A search among crystals of space group Imm2 for a given band gap

This page tracks a search through 9 crystals of space group Imm2 for a band gap of 0.476 eV within 0.040 eV, with each candidate calculated separately in CP2K at the PBE+D3 level. Structure relaxation was done separately with PBEsol before the calculations shown here. The mean atomic mass is already known for every candidate and is listed below.

```
candidate   mean atomic mass (u)
GaSbTe2Se                    105
Al6GaInAs8                    59
AlGa4As5                      68
BaSrBi                       145
ZnHg2Te2S                    126
BaCaGa4O8                     42
GaIn2As3                      87
AlGaInAs3                     73
ZnCd2Te3                     112
```

Since earlier results for crystals of space group Imm2 show that those with a higher mean atomic mass mostly have a smaller band gap, we let the mean atomic mass guide which candidate comes next. The search begins with Al6GaInAs8, at 1.033 eV. Because the result is too high, we choose AlGaInAs3 next, whose mean atomic mass of 73 u is higher. Its value is 0.484 eV. This crystal meets the tolerance, and the search closes after two runs.